### Mean nearest-neighbour distance of Hg2GeSe4 (I-4) as a function of share of Hg replaced by Mg

The mean nearest-neighbour distance of Hg2GeSe4 (I-4) was to be brought to 2.467 Å, within 0.002 Å, by choice of the share of Hg replaced by Mg. The runs used PET-OMat-S in UPET. Only the settings 0, 25, 50, 75 and 100 % were available for the runs.

The run at 50 % came first and gave 2.484 Å. The result exceeded the target, but a single run gave no direction. A second run at 25 % gave 2.493 Å.

A linear estimate from the last two runs put the target at about 97 %. The run was made at 100 %, the nearest available, and gave 2.467 Å. The result fell within the tolerance, and no further runs were needed.